## Target density of AlIn (R-3m) and the corresponding pressure

The question is at which pressure the density of AlIn (R-3m) comes to 5.538 g/cm³, within 0.030 g/cm³. It was answered by calculations with PBEsol using VASP. Results can be obtained at 0, 2, 4 and 8 GPa, and at no other settings.

The first run, at 8 GPa, gave 6.210 g/cm³. Because pressure raises the density, a value that is too high indicates on which side the next setting should lie. Accordingly, 2 GPa was tried, with a result of 5.744 g/cm³.

A straight line through the last two runs reaches the target at about -0.7 GPa. The nearest available setting, 0 GPa, gave 5.554 g/cm³. The target of 5.538 g/cm³ was thus met within the tolerance, and no further runs were made.

In the following table, each run is listed in the order of its execution.

```
pressure (GPa)  density (g/cm³)
8                         6.210
2                         5.744
0                         5.554
```